Locating a target volume per atom for SrY2TiO6 (R32) by scanning the pressure

At which pressure does SrY2TiO6 (R32) attain a volume per atom of 14.7 Å³, within 0.1 Å³? MACE-MPA-0 calculations in MACE 0.3.16 address this. The accessible settings are limited to 0, 2, 4 and 8 GPa.

The first run, at 0 GPa, gives 15.4 Å³.

The value so far is too high. Since pressure lowers the volume per atom, the next run uses 2 GPa and gives 15.0 Å³.

The linear estimate from the last two runs is about 3.5 GPa. At 4 GPa, nearest to it, the result is 14.7 Å³.

The result agrees with the target of 14.7 Å³ within the tolerance, and the search is complete.